### Selecting from crystals of space group C2 by band gap

This search asks which of 11 crystals of space group C2 has a band gap of 1.448 eV, within 0.200 eV. We calculate the band gap with r2SCAN in the unnamed plane-wave code, one candidate at a time. The mean atomic mass is available in advance for every candidate and appears in the table below.

```
candidate     mean atomic mass (u)
Au5Sn                        183.9
CoPd5C2                       76.9
Si5Ge6Sn                      57.9
Al4GaInAs2P4                  47.2
Zn2Cd4Te3S3                   88.3
Cu3AuSn4                     107.8
MgZn3Te2Se2                   79.2
AlGaP2O8                      23.9
Si2GeSnO8                     31.3
Ni3Pd3C2                      64.9
Al2Ag2TeSe3                   79.3
```

Earlier results for crystals of space group C2 show that those with a higher mean atomic mass mostly have a smaller band gap. This guides the choice among the candidates.

1. For MgZn3Te2Se2, the first candidate, the calculation yields 1.986 eV.
2. That is too high, so the next candidate has a higher mean atomic mass: Zn2Cd4Te3S3, at 88.3 u. It gives 1.064 eV.
3. Since the value is too low, we move to a lower mean atomic mass and calculate Al2Ag2TeSe3 (79.3 u), which yields 1.693 eV.

The results so far and the search rule suggest that the wanted crystal should have a mean atomic mass between 79.3 u and 88.3 u. No untried candidate falls in this range, so the search stops here. Across three runs, the closest value is 1.693 eV, for Al2Ag2TeSe3.